At which biaxial strain in its plane does Pd2TeSeS2 (single layer) attain a film height of 1.66 Å, within 0.01 Å? The question was addressed by a series of PBE calculations in VASP. Of all conceivable settings, runs are possible only at -1, 0, +1 and +2 %.

Starting at 0 % gave 1.61 Å.

As the result lies below the target and the trend is not yet known, a second point was calculated at −1 %, with the result 1.66 Å. The required value of 1.66 Å is reproduced within the tolerance. No further settings were tried.